This record covers a search among 9 crystals that contain boron for a volume per atom of 16.1 Å³ within 0.3 Å³. The volume per atom of each candidate was calculated individually, using PBE in VASP.

For all candidates, the mean atomic mass was available beforehand, as listed below.

| candidate | structure | mean atomic mass (u) |
|---|---|---|
| BSb | wurtzite | 66.3 |
| CrRuB | Pmma | 54.6 |
| Al3GaB2P6 | Cm | 29.8 |
| GaIn2BN4 | Pm | 45.8 |
| Ga2B2Sb3P | Fmm2 | 69.7 |
| TaFeB3 | Cmcm | 53.8 |
| ZrCr3B2 | P6/mmm | 44.8 |
| Zr3Fe3B | Fd-3m | 64.6 |
| BSb | CsCl type | 66.3 |

Previous results for crystals that contain boron had shown that a higher mean atomic mass was mostly accompanied by a larger volume per atom, and the next pick was based on this.

The initial candidate, GaIn2BN4, yielded a volume per atom of 12.1 Å³. The value was below the target. CrRuB followed, with a higher mean atomic mass of 54.6 u, and yielded 10.4 Å³. The rule of thumb failed for CrRuB, whose result moved further from the target. The mean atomic mass was clearly not the only influence, and the search proceeded. To bring the value up, a higher mean atomic mass was needed. Ga2B2Sb3P, at 69.7 u, was calculated and returned 21.5 Å³. A linear estimate from the last two results placed the target near a mean atomic mass of 62.4 u. The closest remaining candidate, Zr3Fe3B at 64.6 u, returned 15.9 Å³. This crystal matched the requirement, and the search ended after four runs.